We seek the pressure at which Sr2HfSnO6 (C2/m) has a lattice parameter c of 5.8020 Å, to within 0.0020 Å. The answer comes from MACE-MPA-0 calculations run in MACE. Runs can be carried out at 0, 1.5, 3 and 4.5 GPa, and at no other setting.

The search begins at 0 GPa, which yields 5.8167 Å. So far the value is too high. The relevant fact is that pressure usually shortens the lattice parameters. Accordingly, 3 GPa is tried next. Its result is 5.7870 Å. Fitting a straight line through the last two runs suggests about 1.5 GPa. At 1.5 GPa, the nearest available setting, the value is 5.8015 Å. This result is within the tolerance. No further run is needed.

All runs discussed so far are collected in the following table, in the order of their execution.

| pressure (GPa) | c (Å) |
|---|---|
| 0 | 5.8167 |
| 3 | 5.7870 |
| 1.5 | 5.8015 |